### Matching a wanted mean nearest-neighbour distance among crystals of space group P3m1

We search 11 crystals of space group P3m1 for a mean nearest-neighbour distance of 2.7036 Å, allowing a deviation of 0.0200 Å. The calculations, one candidate at a time, use PBE in GPAW. The mean atomic mass of every candidate is known in advance and is given in the following table.

| candidate | mean atomic mass (u) |
|---|---|
| TiSi4SnC4 | 33 |
| LuScO3 | 54 |
| Zn3Te2S | 81 |
| Si3Ge3Sn2 | 67 |
| TaNb2Co8Mo | 78 |
| Ge3Sn4Pb | 112 |
| Co2NiIr | 92 |
| AlCo2Ag2As | 73 |
| Ta3GeSn2 | 142 |
| MgCd2SeS2 | 65 |
| Sn2PbTe2Se | 130 |

For crystals of space group P3m1, earlier results suggest that a higher mean atomic mass mostly goes with a larger mean nearest-neighbour distance. This trend helps us decide which candidate to try next. The calculation for Co2NiIr, our first candidate, yields 2.5027 Å. Since we are below the target, the next candidate should have a higher mean atomic mass. We choose Ge3Sn4Pb, whose mean atomic mass is 112 u, and get 2.7144 Å. The search among the crystals is complete, since this one meets the target of 2.7036 Å.